Calculations with MACE-MPA-0 in MACE 0.3.16 are used to find which of 15 crystals that contain phosphorus has a transverse speed of sound of 2.44 km/s. Candidates are taken one by one, and a deviation of up to 0.08 km/s is accepted. The table below gives the volume per atom of every candidate, taken from earlier calculations.

| candidate | structure | volume per atom (Å³) |
|---|---|---|
| In5AsP4 | I-4m2 | 27.25 |
| VMnAsP | P3m1 | 13.84 |
| Cs2AuPI6 | P4/mmm | 40.16 |
| Al3Ga2As4P | Imm2 | 22.95 |
| In6Sb2As2PN | P1 | 27.97 |
| NaMnP | P4/nmm | 17.09 |
| Al3BAs2P2 | Pmm2 | 19.67 |
| Mg4PbBi2P2 | P4/mmm | 28.67 |
| Na4Mg4Sb3P | Cm | 31.02 |
| GaBP2 | P3m1 | 15.72 |
| Ga3InSbP3 | R3m | 24.40 |
| Al8In2SbAs4P5 | Cm | 23.48 |
| Al2SbP | P-4m2 | 24.75 |
| Al2GaBP3N | Amm2 | 15.77 |
| Ga3In3As4P2 | C222 | 25.69 |

The search relies on a trend seen in earlier results for crystals that contain phosphorus. Those with a larger volume per atom mostly have a lower transverse speed of sound. The first candidate is Al2GaBP3N. Its transverse speed of sound comes out as 3.60 km/s. The value lies above the target, so the next candidate needs a larger volume per atom. In5AsP4, with 27.25 Å³, gives 2.39 km/s. The result meets the target value 2.44 km/s. This crystal is the one sought, found after two runs.